Among 14 crystals of space group C2/m, one with a formation energy of −1.3817 eV/atom, within 0.1000 eV/atom, is sought. Calculations with PBEsol in CP2K are run one candidate at a time. For each candidate, earlier calculations provide the mean nearest-neighbour distance. These values are given in the table.

```
candidate     mean nearest-neighbour distance (Å)
Ni3Sn2Sb2                                  2.6036
Mo2As3                                     2.5278
KHgO                                       2.4032
Sn5PbS6                                    2.8988
LaMn2Ir2As12                               2.4282
NaTi2BiO6                                  1.9396
InBP2                                      2.0467
Hf6Al2CN                                   2.3664
HfTi2TaO8                                  1.9838
KHgTe                                      3.0599
Pb5TeSe4                                   3.0974
YSc4N5                                     2.2209
Sc2InN3                                    2.2315
LaScO3                                     2.1040
```

We choose candidates using a trend in earlier results for crystals of space group C2/m. In these, the formation energy is mostly higher when the mean nearest-neighbour distance is larger. Pb5TeSe4 is the first candidate. It gives −0.5113 eV/atom. This is too high, so the next candidate has a smaller mean nearest-neighbour distance: Sn5PbS6, with 2.8988 Å. It gives −0.5283 eV/atom. The result is above the target. The next choice is Ni3Sn2Sb2, with a smaller mean nearest-neighbour distance of 2.6036 Å. It gives −0.1160 eV/atom. Against the rule of thumb, Ni3Sn2Sb2 gives a value further from the target. The mean nearest-neighbour distance does not tell the whole story. We continue. Since the value is too high, we move to a smaller mean nearest-neighbour distance. The candidate is Sc2InN3 (2.2315 Å), which gives −1.3570 eV/atom. The value fits the target within the tolerance. The search ends after four runs.